**Searching crystals of four elements for a target density**

Which of these 12 crystals of four elements has a density of 5.0 g/cm³, within 0.2 g/cm³? The density is calculated for one candidate at a time with PBEsol in SIESTA. Already known for all candidates is the mean atomic mass, listed below.

```json
[
  {"candidate": "AlGa7C2O8", "structure": "P1", "mean atomic mass (u)": 37.1},
  {"candidate": "Ga4InSb3P2", "structure": "R3m", "mean atomic mass (u)": 82.1},
  {"candidate": "Pd3PtSi2Ge2", "structure": "Pm", "mean atomic mass (u)": 89.5},
  {"candidate": "CuGePF", "structure": "P4/mmm", "mean atomic mass (u)": 46.5},
  {"candidate": "Sr3Cr2Br2O5", "structure": "I4/mmm", "mean atomic mass (u)": 50.6},
  {"candidate": "LuScB2O6", "structure": "R-3", "mean atomic mass (u)": 33.8},
  {"candidate": "Sr2TaBiO6", "structure": "R-3", "mean atomic mass (u)": 66.1},
  {"candidate": "MnCrN2F2", "structure": "Cmmm", "mean atomic mass (u)": 28.8},
  {"candidate": "LaSc6InN8", "structure": "C2/m", "mean atomic mass (u)": 39.7},
  {"candidate": "Cu3Pt3SnSb", "structure": "Pmm2", "mean atomic mass (u)": 127.0},
  {"candidate": "FeCuP2O7", "structure": "C2", "mean atomic mass (u)": 26.7},
  {"candidate": "Zn2Cd2HgSe5", "structure": "Cm", "mean atomic mass (u)": 95.1}
]
```

For crystals of four elements, the mean atomic mass and the density have mostly risen together in earlier results. So we pick candidates with that in mind.

The first candidate is FeCuP2O7. Its density comes out at 4.1 g/cm³.

The value falls short, so we pick AlGa7C2O8, with a higher mean atomic mass of 37.1 u. Its result is 4.5 g/cm³.

Drawing a straight line through the last two results, the target should lie near a mean atomic mass of 50.1 u. The closest remaining candidate is Sr3Cr2Br2O5 (50.6 u), which gave 5.2 g/cm³.

That matches 5.0 g/cm³ within the tolerance, so this is our crystal.